We are looking among 8 crystals of 5 elements for one with a formation energy of −1.9215 eV/atom, give or take 0.0800 eV/atom. Candidates are calculated one by one with PBEsol in VASP.

Each candidate's mean atomic mass is known beforehand and is listed here.

| candidate | structure | mean atomic mass (u) |
|---|---|---|
| AlInAg2W4O16 | P2 | 56 |
| CaLiNbPbO6 | F-43m | 44 |
| NaLiTaNbO6 | C2 | 40 |
| Cs2Pb2IBr2Cl3 | Pmm2 | 107 |
| Ag2Bi2TeSCl4 | Amm2 | 94 |
| BaTaAlPbO6 | F-43m | 65 |
| HfTa2WMo2C6 | Pm | 82 |
| Zr2HfMoC2N2 | Cm | 64 |

For crystals of 5 elements, earlier results point to a trend: the mean atomic mass and the formation energy mostly rise together. So a higher mean atomic mass suggests a higher formation energy, and we pick accordingly. We start with Ag2Bi2TeSCl4. Its formation energy is −0.5839 eV/atom. Since the value is too high, we try AlInAg2W4O16, which has a lower mean atomic mass of 56 u. Result: −1.9646 eV/atom. This crystal fits the requirement, which wraps up the search after two runs.